### Finding the biaxial strain in the (001) plane that gives BeCl2 (Ibam) a target density

Which biaxial strain in the (001) plane gives BeCl2 (Ibam) a density of 1.93 g/cm³, to within 0.01 g/cm³? Runs with PET-OMat-S+D3(BJ) in UPET 0.3.1 settle the question. For this task, you pick your runs from 0, +1.2, +2.4 and +3.6 % and from nothing else.

Run one uses +1.2 % and returns 1.98 g/cm³. The current value is too high. From physics we know that stretching a crystal usually lowers its density, so +3.6 % is the sensible next choice. It yields 1.89 g/cm³. Drawing a straight line through the last two results puts the target near +2.5 %. The run at +2.4 %, the nearest setting, gives 1.93 g/cm³. With this result the search is complete.